Target transverse strain of GaIn3Bi3Sb (Pmm2): scan over strain along [100] under uniaxial stress

The task was to find the strain along [100] under uniaxial stress at which the transverse strain of GaIn3Bi3Sb (Pmm2) reached 0.28 %, within 0.04 %. This was answered with calculations using vdW-DF-C09 in SIESTA 5.4.2. The available settings were -1, -0.5, +0.5 and +1 %, and no runs were made at other values.

We started at -1 %, which gave 0.49 %. Because a crystal that is stretched in one direction usually shrinks across it, a value that was too high pointed towards -0.5 %. The run at -0.5 % gave 0.27 %. With this result inside the tolerance, the search was complete after two runs.